### Screening crystals of space group Cm that contain selenium for a target formation energy

Which of 11 crystals of space group Cm that contain selenium has a formation energy of −0.2786 eV/atom, within 0.0400 eV/atom? The formation energy is calculated with PBE+D3(BJ) in VASP 6.6.1, one candidate at a time.

For each candidate the volume per atom is already known from earlier calculations:

| candidate | volume per atom (Å³) |
|---|---|
| Sc4Te5Se | 26.69 |
| AlGaIn2TeSe3 | 28.20 |
| Nb3Se5S | 20.57 |
| In2TeSe | 32.39 |
| GaAuSeS | 21.38 |
| ZrHf3Se2S6 | 22.32 |
| Mo4Se5S3 | 18.82 |
| W2Mo2SeS7 | 17.66 |
| Ta2PdSe2S4 | 19.59 |
| Sb3AsTe5Se | 29.25 |
| Ga2In2TeSe3 | 28.19 |

For crystals of space group Cm that contain selenium, earlier results show that volume per atom and formation energy mostly rise together: a larger volume per atom usually means a higher formation energy. The choice follows from this.

For the first candidate, ZrHf3Se2S6, the calculation gives −1.5938 eV/atom. Too low. A larger volume per atom should help, so the next candidate is Sb3AsTe5Se, with a volume per atom of 29.25 Å³. It gives −0.0506 eV/atom. A straight line through the last two results puts the target at a volume per atom of about 28.23 Å³. Among the remaining candidates, AlGaIn2TeSe3 comes nearest, with 28.20 Å³, and gives −0.4563 eV/atom. We can now state the result of the search. Based on what has been computed and on the rule that directed the choices, the volume per atom we are looking for lies between 28.20 Å³ and 29.25 Å³. No untried candidate falls within these limits. The closest result remains that of AlGaIn2TeSe3, at −0.4563 eV/atom.